Our task is to find the biaxial strain in its plane at which WMoS4 (single layer) has a minimum direct gap of 2.39 eV, within 0.01 eV. We shall do this by running HSE06@PBE calculations in GPAW. The crystal structures used here had already been relaxed with PBE, which is a different method. Only the following settings are available for the runs: -1.5, -0.75, 0, +0.75 and +1.5 %.

At 0 %, the first run comes out at 2.29 eV. The value is too low, but with only one run we do not yet know which direction to take. A second run at +1.5 % gives 2.11 eV. Fitting a straight line to the last two runs puts the target at about -0.83 %. Running at the nearest available setting, -0.75 %, we obtain 2.36 eV. Since the last step did not go far enough, we carry on in the same direction to -1.5 % and obtain 2.39 eV. This is near enough to 2.39 eV, so we stop after four runs.